Goal: a density of 5.22 g/cm³ for Sr2ZrTiO6 (P4/mmm), within 0.01 g/cm³, by choice of pressure. The runs are done with PET-MAD-S 1.6 in UPET. The calculations can be set up for the following settings and no others: 0, 2, 4 and 6 GPa.

At 6 GPa, the first calculation yields 5.39 g/cm³. It is known that pressure raises the density. The value so far is too high, so the next run uses 4 GPa, with a result of 5.33 g/cm³. Fitting a straight line to the last two results puts the target near 0.3 GPa. The run at 0 GPa, the nearest setting, gives 5.22 g/cm³. This meets the target of 5.22 g/cm³ within the tolerance, and the search stops.